A search of crystals of space group P3m1 for a specified band gap

The task was to identify which of 13 crystals of space group P3m1 has a band gap of 1.31 eV within 0.06 eV. The band gap was computed successively for individual candidates with HSE06@PBE in GPAW 26.7.0. The structures entering these calculations had been optimized with PBEsol. The candidates and their previously known mean atomic mass are as follows.

```
candidate,mean atomic mass (u)
ZnCd5SeS5,72
AlGa4InN6,42
Cd4Sn2Te3Se3,109
MgZn4Cd3O8,47
YInN2,58
MgCdTeS,74
Zn4Te2SeS,78
La5AlO9,58
MgGeO2,32
CaZnHgTe3,115
AlInB2N4,27
AlIn3P4,62
MgZnTeSe,74
```

The choice of candidates was guided by earlier results for crystals of space group P3m1, in which a higher mean atomic mass mostly goes with a smaller band gap.

The calculation for AlInB2N4, taken first, gives 2.07 eV. With the value above the target, the search moved to YInN2, a crystal with a higher mean atomic mass (58 u), which gives 1.51 eV. Linear estimation from the two most recent results points to a mean atomic mass of about 69 u. Among the remaining crystals, ZnCd5SeS5, with 72 u, is closest and gave 1.67 eV. The outcome for ZnCd5SeS5 does not follow the rule of thumb, suggesting that the mean atomic mass accounts for only part of the variation. Since the result is too high, Zn4Te2SeS, whose mean atomic mass is higher at 78 u, was calculated next, giving 1.31 eV. The result lies within the tolerance, and this crystal is therefore the one sought.